### Screening aluminium-doped crystals for a given substitution energy

Which of the 12 aluminium-doped crystals has a substitution energy of 2.72 eV, to within 0.10 eV? Calculations with PBE+D3(BJ) in GPAW answer this, taking one candidate at a time.

Values of change in volume per atom for the candidates, from earlier calculations:

| candidate | crystal structure | defect | change in volume (%) |
|---|---|---|---|
| CrSiTe3 | R-3 | Al-doped, cell of 30 atoms | −1.8 |
| WMo2SeS5 | P3m1 | Al-doped, cell of 36 atoms | 0.3 |
| HfSeS | P3m1 | Al-doped, cell of 24 atoms | −2.0 |
| TiSn2S6 | C2/m | Al-doped, cell of 27 atoms | −3.7 |
| Ga4TeSe3 | P3m1 | Al-doped, cell of 32 atoms | 0.1 |
| SnS2 | CdI2 type | Al-doped, −1.2% biaxial strain in the (0001) plane, cell of 27 atoms | −3.8 |
| PtSeS | P3m1 | Al-doped, cell of 24 atoms | −1.4 |
| WMoSe4 | P-6m2 | Al-doped, cell of 24 atoms | 1.2 |
| TiS2 | CdI2 type | Al-doped, cell of 27 atoms | 0.2 |
| In4TeSe2S | P3m1 | Al-doped, cell of 32 atoms | −1.0 |
| GaIn3Se2S2 | P3m1 | Al-doped, −3% biaxial strain in the (0001) plane, cell of 32 atoms | 0.1 |
| SnSeS | Cm | Al-doped, cell of 24 atoms | −4.4 |

Earlier results for aluminium-doped crystals show that those with a larger change in volume per atom mostly have a higher substitution energy. This guides the choice of the next candidate.

1. The first candidate is Al-doped In4TeSe2S, with a substitution energy of −0.26 eV.
2. Since the value lies below the target, Al-doped WMo2SeS5 is chosen for its larger change in volume per atom of 0.3 %. It yields 2.79 eV.

The tolerance is met, and this crystal is the one looked for. The search took two runs.